Let me now determine at which biaxial strain in the (001) plane the minimum optical phonon frequency of ScHf2TaO8 (I-4) equals 65.31 cm⁻¹ to within 0.90 cm⁻¹. I calculate it with PBEsol, running VASP. For this question I work with the settings 0, +1, +2 and +3 % only, because those are the ones at which a run can be done.

To start, I take 0 % and get 74.10 cm⁻¹. My first run used a setting at one end of the range, and the value came out too high. That leaves settings on one side only, so I try +1 % next, which gives 65.36 cm⁻¹. That meets the target 65.31 cm⁻¹ within the tolerance, and I stop.